## A target electron affinity among films with (11-20) faces that contain phosphorus

Target: an electron affinity of 4.19 eV, within 0.04 eV, among 13 films with (11-20) faces that contain phosphorus. Candidates were calculated one by one with PBE in GPAW 26.7.0. Relaxation of the structures had been done with PBEsol ahead of these runs.

For each candidate, the band gap from earlier calculations is as follows:

\begin{tabular}{lrrr}
\hline
candidate & crystal structure & film & band gap (eV) \\
\hline
AsP(11-20) & R3m & 5.4 Å & 0.308 \\
CaCdGeP2(11-20) & P6\_3mc & 4.0 Å & 0.581 \\
GaTlAsP(11-20) & P3m1 & 10.2 Å & 0.647 \\
ScInPN(11-20) & R3m & 7.5 Å & 1.315 \\
Cd2PI(11-20) & P3m1 & 10.9 Å & 1.001 \\
Ga2AsP(11-20) & R3m & 3.9 Å & 1.724 \\
Al2AsP(11-20) & R3m & 5.9 Å & 0.304 \\
AlGaSbP(11-20) & R3m & 8.2 Å & 0.888 \\
ZnGaPS(11-20) & R3m & 5.7 Å & 1.214 \\
Al2PN(11-20) & P3m1 & 8.6 Å & 1.123 \\
AlGa2SbP2(11-20) & P3m1 & 8.0 Å & 0.905 \\
RbTiPBr2(11-20) & P-6m2 & 4.2 Å & 0.578 \\
CdSnAsP(11-20) & R3m & 8.5 Å & 0.414 \\
\hline
\end{tabular}

Earlier results for films with (11-20) faces that contain phosphorus suggest that the electron affinity is mostly smaller where the band gap is larger, and the search uses this as a guide.

The first candidate is ScInPN(11-20), with an electron affinity of 3.62 eV. Too low. A smaller band gap should help, so AlGa2SbP2(11-20) (0.905 eV) comes next, giving 4.12 eV. Linearly, the target should lie at a band gap of about 0.848 eV. The nearest remaining crystal is AlGaSbP(11-20) (0.888 eV), which gives 4.13 eV. That is too low, so next is a crystal with a smaller band gap: GaTlAsP(11-20), at 0.647 eV. It gives 4.20 eV. So this is the one, and the search is complete after four runs.